The aim is to find which of 10 crystals of three elements has a Young's modulus of 157.8 GPa, within 7.0 GPa. The Young's modulus is calculated with MACE-MPA-0 in MACE, one candidate at a time. The volume per atom of each candidate is known from earlier calculations:

```json
[
  {"candidate": "HfWSi4", "structure": "F222", "volume per atom (Å³)": 14.8},
  {"candidate": "Fe5Co4Pt", "structure": "P4/mmm", "volume per atom (Å³)": 12.2},
  {"candidate": "CoNiCu2", "structure": "P4mm", "volume per atom (Å³)": 11.5},
  {"candidate": "RbLaBi", "structure": "I4/mmm", "volume per atom (Å³)": 42.9},
  {"candidate": "Sc2HfO5", "structure": "Cmc2_1", "volume per atom (Å³)": 13.7},
  {"candidate": "ThHf2O6", "structure": "C2/m", "volume per atom (Å³)": 14.9},
  {"candidate": "ZrSO", "structure": "P2_13", "volume per atom (Å³)": 15.6},
  {"candidate": "MgCd2N2", "structure": "I4/mmm", "volume per atom (Å³)": 15.2},
  {"candidate": "Co3PtRh", "structure": "R3m", "volume per atom (Å³)": 12.9},
  {"candidate": "GaBP2", "structure": "P3m1", "volume per atom (Å³)": 15.7}
]
```

In crystals of three elements, earlier results link a larger volume per atom mostly to a lower Young's modulus. This trend guides which candidate comes next.

We start with Sc2HfO5, which gives 176.8 GPa.

The result is too high. Next is GaBP2, whose volume per atom is larger (15.7 Å³), giving 119.0 GPa.

A straight line through the last two points meets the target at a volume per atom of about 14.4 Å³, so HfWSi4 (14.8 Å³) is next. It gives 278.6 GPa.

Too high, so we move to a larger volume per atom: ZrSO, with 15.6 Å³, gives 138.4 GPa.

Since the value falls short of the target, ThHf2O6 follows, with a smaller volume per atom (14.9 Å³) and a result of 157.6 GPa.

This lies within tolerance, so this crystal is the one sought.